To find the biaxial strain in the (11-20) plane that brings the volume per atom of Cs4ZrSnI12 (R-3m) to 49.374 Å³, within a tolerance of 0.080 Å³, a sequence of PBE calculations was run with VASP. Calculations are available only at 0, +0.75, +1.5 and +2.25 %, so the answer has to be drawn from these settings.

At +2.25 %, the initial calculation yields 49.923 Å³. The result so far was too high, and since stretching a crystal usually gives it more volume, the next run used +0.75 %, which gave 48.863 Å³. Linear estimation from the two most recent results places the target near +1.47 %. The closest setting on offer is +1.5 %, where the result is 49.381 Å³. Since this meets the target of 49.374 Å³ within the tolerance, the search ended here, having required three runs in all.